The search described here concerns the strain along [1-100] under uniaxial stress at which the minimum direct gap of Cd8SeS7 (P3m1) attains 1.784 eV, allowing a deviation of 0.010 eV. It relies on calculations with GLLB-SC, run in GPAW. The atomic positions and cell shapes were taken from earlier relaxations carried out with LDA. For this purpose, computations are limited to the values 0, +1.5, +3 and +4.5 %.

The starting point is +1.5 %, which gives 1.847 eV. The value exceeds the target, but one run gives no indication of the direction to take. A second run at +4.5 % gives 1.704 eV.

According to a linear estimate from the last two runs, the target lies at about +2.8 %. The calculation is carried out at +3 %, the nearest available setting, and produces 1.780 eV. The value falls within the accepted tolerance, which brings the search to an end after three runs.